Runs with PET-OMAD-S in UPET 0.3.1 are used to find the share of Ga replaced by Al at which Ga2Au (antifluorite) reaches a volume per atom of 18.048 Å³. A deviation of up to 0.030 Å³ is accepted. We can run at 0, 37.5, 50, 75 and 100 %. No other settings are possible.

The search begins with a run at 50 %, which gives 18.254 Å³. This lies above the target. A second run at 75 % should show which way to go. It yields 18.166 Å³. The last step went the right way but not far enough. The next run goes further, to 100 %. It gives 18.042 Å³. The result lies within the tolerance. No further runs are needed.